**Selecting from point defects in crystals that contain tin by maximum gap near the Fermi level**

Among 11 point defects in crystals that contain tin, one with a maximum gap near the Fermi level of 0.526 eV within 0.070 eV is sought. SCAN calculations in VASP, one candidate at a time.

Below are the distances to the site's neighbours of all candidates, as calculated earlier.

| candidate | crystal structure | defect | mean distance to neighbours (Å) |
|---|---|---|---|
| SiGe2SnO8 | Imm2 | 25% B | 1.907 |
| SnPb3S4 | P4/mmm | 25% I | 3.182 |
| GeSnSb2Te3Se2 | Cm | 25% Pb | 3.101 |
| BaSnO3 | cubic perovskite | 16.7% S | 2.455 |
| Hf2SnSe3S3 | – | Te-doped, sheet, cell of 27 atoms | 2.889 |
| Ba3Hf2SnO9 | P4/mmm | 11.1% N | 2.132 |
| Si5Sn | P3m1 | 5% Ga | 2.412 |
| ZrSn3S8 | R-3m | 3.12% Sb | 3.041 |
| SnSiO4 | Cmmm | 12.5% N | 2.060 |
| SiSnC2 | P3m1 | 25% Ga | 2.052 |
| SiSn | R3m | 4.76% Al | 2.634 |

Among point defects in crystals that contain tin, those with a larger distance to the site's neighbours have mostly had a smaller maximum gap near the Fermi level in earlier results, which guides the search. Starting with SnSiO4 with 12.5% N: maximum gap near the Fermi level 1.815 eV. The value is above the target, so the next candidate has a larger distance to the site's neighbours. This is Te-doped Hf2SnSe3S3 (2.889 Å), which gives 0.528 eV. Match found after two runs: this crystal meets 0.526 eV within tolerance.